The thickness of a film with (11-20) faces at which Y2O3 (P-3m1) reaches a given electron affinity

Question: at which thickness of a film with (11-20) faces does the electron affinity of Y2O3 (P-3m1) reach 1.65 eV, within 0.01 eV? Calculations with PBE in VASP answer it. The set of possible settings is fixed. It consists of 5.5, 7.3, 9.2 and 11 Å.

The search begins at 11 Å, with a result of 1.55 eV. The first run used a setting at one end of the range. Its result was too low. Only settings on one side remain. The next run uses 9.2 Å and gives 1.56 eV.

The step was in the right direction. It was too small. At 7.3 Å the value is 1.65 eV. The target was 1.65 eV. This result is within the tolerance, so the search ends.